We seek the biaxial strain in the (010) plane at which AlGa3O6 (Cm) has a minimum direct gap of 5.01 eV, to within 0.02 eV, and we use PBE0@PBE in GPAW to find it. All structures enter these calculations after a prior relaxation with PBEsol. Our calculations admit no settings other than -1, 0, +1 and +2 %.

The search opens with a run at 0 %. It yields 5.24 eV.

Too high a value and only one run leave the direction open. A second calculation at +1 % returns 5.13 eV.

A straight line through the two latest runs meets the target near +2.1 %. The closest setting on offer is +2 %. It returns 5.02 eV.

This meets the target 5.01 eV within the tolerance and ends the search after three runs.